This entry tracks a search for the biaxial strain in the (0001) plane that brings the maximum zone-centre phonon frequency without LO shift of Si3Ge3N8 (P-6) to 1005.10 cm⁻¹, within 4.00 cm⁻¹, using PBEsol calculations in the unnamed plane-wave code. Calculations are available only at the following settings: -1.2, 0, +1.2 and +2.4 %.

At 0 %, the starting point, the result is 976.76 cm⁻¹. The value is below the target. With only one point the direction is not yet known, so we tried +2.4 % next and got 931.43 cm⁻¹. A straight-line estimate through the last two runs lands at about -1.5 %. Since -1.2 % is the nearest available setting, that was run next, giving 1002.36 cm⁻¹. That meets the target within the tolerance, which ends the search after three runs.